The density of ScP (rock salt) should come to 3.790 g/cm³, within 0.020 g/cm³. The question is which pressure achieves this, and MACE-MPA-0 calculations in MACE 0.3.16 settle it. Runs were possible at a fixed set of values, namely 0, 4, 8 and 16 GPa.

At 8 GPa, the first calculation yields 3.606 g/cm³.

A known effect guides the next step: pressure raises the density. The value so far is too low. So the search moves to 16 GPa. That run gives 3.804 g/cm³. That counts as a match for 3.790 g/cm³. The search stops after two runs.